## Setting the bulk modulus of PtSn3S8 (R-3m) by variation of share of S replaced by Se

For PtSn3S8 (R-3m), the share of S replaced by Se is sought at which the bulk modulus equals 35.96 GPa to within 0.40 GPa. The bulk modulus is calculated with PET-OMat-S using UPET. No settings other than 25, 50, 87.5 and 100 % could be computed in this series.

The initial run at 25 % returned 39.46 GPa. Because the first run was made at the extreme setting and its result was too high, the search can proceed in one direction only. The run at 87.5 % followed and gave 31.44 GPa. A linear estimate from the last two results places the target near 52 %. The run at 50 %, the closest setting available, gave 35.93 GPa. The result agrees with the target of 35.96 GPa within the tolerance, so no further runs are needed. The search took three runs.

All runs mentioned so far are summarised below, in the order they were made.

| share replaced (%) | bulk modulus (GPa) |
|---|---|
| 25 | 39.46 |
| 87.5 | 31.44 |
| 50 | 35.93 |